We want to find the pressure at which MgZnCd2Te4 (Pm) has a minimum direct gap of 2.13 eV, allowing a tolerance of 0.02 eV. The calculations use GLLB-SC in GPAW 26.7.0. Structural relaxation had been done separately, with r2SCAN, prior to the calculations reported here. Only the settings 0, 1.5, 3, 4.5 and 6 GPa were available for the runs.

The first run, at 1.5 GPa, gives 1.92 eV.

The first value is too low. A run at 4.5 GPa is needed to establish the direction, and it gives 2.10 eV.

Since the result is closer but still short of the target, we continue to 6 GPa, which yields 2.18 eV.

The target of 2.13 eV lies between the results for 4.5 GPa and 6 GPa. These are neighbouring settings, and neither is within the tolerance, so the search stops without a match. Of the two, 4.5 GPa is closer, at 2.10 eV. Drawing a straight line between the results, the target would be reached at about 5.1 GPa.